Goal: find the thickness of a film with (001) faces that gives Ti2N (I4_1/amd) a surface energy of 2.418 J/m², to within 0.003 J/m². Each run is an LDA calculation in SIESTA. The search is limited to 4.4, 6.6, 8.8 and 11 Å. Runs at other settings are not possible.

A first calculation at 4.4 Å returns 2.239 J/m². The first run used an end setting and gave a value that was too low. Only settings on one side remain. The next is 6.6 Å, which gives 2.411 J/m². The value moved toward the target but stopped short. At 11 Å, further on, it is 2.427 J/m². The results at 6.6 Å and 11 Å bracket the target. The run at 8.8 Å, in between, gives 2.419 J/m². The result meets the tolerance. We stop here.